# Tuning the mean nearest-neighbour distance of SnSeS (single layer) through the biaxial strain in its plane

Our question concerns SnSeS (single layer): what biaxial strain in its plane brings its mean nearest-neighbour distance to 2.6178 Å, give or take 0.0010 Å? To find out, we run LDA calculations in VASP. Only 0, +0.75, +1.5 and +3 % are available as settings for the runs, and any answer must be chosen from among them.

We begin with a run at 0 %, which gives 2.6031 Å. Our current result is too low, and we know that stretching a crystal usually moves its atoms apart. This tells us which side of the range to search, and the next run, with +1.5 %, gives 2.6179 Å.

This meets the target of 2.6178 Å within the tolerance, and the search is complete. For an exact value of 2.6178 Å, interpolation between the runs gives a setting of about +1.490 %.